Finding the biaxial strain in its plane that gives SnO (single layer) a chosen mean nearest-neighbour distance

For SnO (single layer), we want the biaxial strain in its plane that gives a mean nearest-neighbour distance of 2.302 Å within 0.006 Å. Calculations with SevenNet-0 in SevenNet settle this. We can run the calculations at 0, +1.5, +3 and +6 %, and at no other settings.

Starting at 0 %, we get 2.261 Å. Because stretching a crystal usually moves its atoms apart, a value that is too low calls for +1.5 % next. This run gives 2.277 Å. From the last two runs, a linear estimate places the target at about +3.8 %. At +3 %, the nearest available setting, we obtain 2.292 Å. The last step went the right way but not far enough, so we go further, to +6 %. It gives 2.320 Å. Between +3 % and +6 % the result crosses the target of 2.302 Å, yet neither setting is close enough. The best we can offer is +3 %, which gives 2.292 Å. Interpolating linearly between the two gives an estimate of about +4.1 %.

All of the runs mentioned so far are collected below in the order they were made.

\begin{tabular}{lr}
\hline
strain (\%) & mean nearest-neighbour distance (Å) \\
\hline
0 & 2.261 \\
1.5 & 2.277 \\
3 & 2.292 \\
6 & 2.320 \\
\hline
\end{tabular}